# Screening of films with (010) faces that contain tungsten for a chosen surface energy

The question here is which of 11 films with (010) faces that contain tungsten has a surface energy of 2.745 J/m², within 0.060 J/m². I calculated the surface energy for one candidate at a time with PET-OMAD-S in UPET 0.3.1. For each candidate, the mean nearest-neighbour distance was already available from earlier calculations. These values are as follows.

| candidate | crystal structure | film | mean nearest-neighbour distance (Å) |
|---|---|---|---|
| W2MoSi4Ge2(010) | Imm2 | 9.8 Å | 2.579 |
| TiWSi2(010) | P-6m2 | 7.4 Å | 2.507 |
| Ta2WMoSi8(010) | Cmm2 | 4.0 Å | 2.543 |
| W3Mo2(010) | Fmmm | 6.7 Å | 2.668 |
| ZrWSi2(010) | Pmc2_1 | 5.0 Å | 2.502 |
| Ta5WC6(010) | Cmmm | 20.1 Å | 2.164 |
| TaW(010) | Cmmm | 18.5 Å | 2.744 |
| TiW2(010) | Cmmm | 13.5 Å | 2.666 |
| Sr2ZnWO6(010) | P2_1/c | 11.4 Å | 1.996 |
| WP2(010) | Cmc2_1 | 22.4 Å | 2.273 |
| Zr3Ru2WSi3(010) | Amm2 | 17.8 Å | 2.555 |

In earlier results for films with (010) faces that contain tungsten, those with a larger mean nearest-neighbour distance mostly had a higher surface energy. I relied on this when choosing the next candidate.

A first calculation for Sr2ZnWO6(010) gave 1.213 J/m². As the result was below the target, the next candidate needed a larger mean nearest-neighbour distance. Zr3Ru2WSi3(010), with 2.555 Å, gave 2.526 J/m². A straight line through the last two results put the target at a mean nearest-neighbour distance of about 2.648 Å. Of the remaining candidates, TiW2(010) came nearest (2.666 Å) and gave 2.750 J/m². This crystal is the one that was sought, and the search ended after three runs.